Finding the right pressure for the minimum direct gap of MgO (rock salt)

We looked for the pressure that brings the minimum direct gap of MgO (rock salt) to 6.130 eV, with a tolerance of 0.020 eV, using rSCAN in Quantum ESPRESSO. For the crystal structures we relied on a previous relaxation done with r2SCAN. Only the settings 0, 3, 6 and 9 GPa were possible for the runs.

We started at 6 GPa and got 5.963 eV. This is lower than we want, and we need a second point to see which way to go. At 3 GPa we get 5.795 eV. Following a straight line through the two latest points, the target should be at roughly 9.0 GPa. At 9 GPa, the closest setting available, we get 6.124 eV. This is close enough to 6.130 eV, and we are done after three runs.